## Search among crystals that contain cobalt for a target degree of spin polarisation near the Fermi level

Among 9 crystals that contain cobalt, one with a degree of spin polarisation near the Fermi level of 74.59 % ± 4.00 % is to be found. PBEsol calculations in Quantum ESPRESSO are made for one candidate at a time. Prior to these calculations, the structures were relaxed with LDA. Already available for all candidates is the mean atomic mass, as listed below.

```
candidate  structure  mean atomic mass (u)
FeCoC2O6         R-3                 23.48
CoNiC2O6         R-3                 23.76
MnCoAgSn       F-43m                 85.11
ZnCoO2          P3m1                 39.08
TiIn2CoO6      P-6m2                 43.24
Fe2CoNiB4         Pm                 34.07
TiFeCoRe        P4mm                 87.21
Fe3Co3Si2        R3m                 50.06
Fe2CoNi       P4/mmm                 57.33
```

For crystals that contain cobalt, earlier results indicate that the degree of spin polarisation near the Fermi level is mostly lower when the mean atomic mass is higher. This trend was applied when selecting candidates.

1. The search is started with CoNiC2O6. Its degree of spin polarisation near the Fermi level is found to be 98.99 %.
2. Too high a value is found, so the search moves to a higher mean atomic mass. For ZnCoO2, with 39.08 u, 73.77 % is obtained.

This crystal is therefore the one that was sought, and the search ends after two runs.